### Search for the biaxial strain in the (11-20) plane that gives ZnTe (P6_422) a target mean nearest-neighbour distance

At which biaxial strain in the (11-20) plane does the mean nearest-neighbour distance of ZnTe (P6_422) come to 2.72 Å, within 0.01 Å? Calculations with BEEF-vdW, run in VASP, are used to answer this. Only the settings -2.4, -1.2, 0, +1.2 and +2.4 % can be used for runs.

First, 0 % is tried, giving 2.74 Å. The value so far is too high. Since stretching a crystal usually moves its atoms apart, -2.4 % was run next. It gave 2.70 Å. A straight line through the last two runs reaches the target at about -1.2 %. The nearest available setting, -1.2 %, gives 2.72 Å. This result lies within the tolerance, so no further runs are needed. Total: three runs.